We look for the share of V replaced by Sn that brings the volume per atom of VO2 (rutile) to 9.6 Å³ within 0.2 Å³, calculating with AM05 in SIESTA. Calculations are available only at the following settings: 0, 25, 50, 75 and 100 %.

We begin at 25 %, which yields 10.4 Å³. This is too high. One run does not show which way to move, so a second run is made at 50 %. It gives 11.2 Å³. Since the step led away from the target, the direction is reversed and 0 % is tried. It yields 9.6 Å³. The result lies close enough to the target of 9.6 Å³, and the search stops after three runs.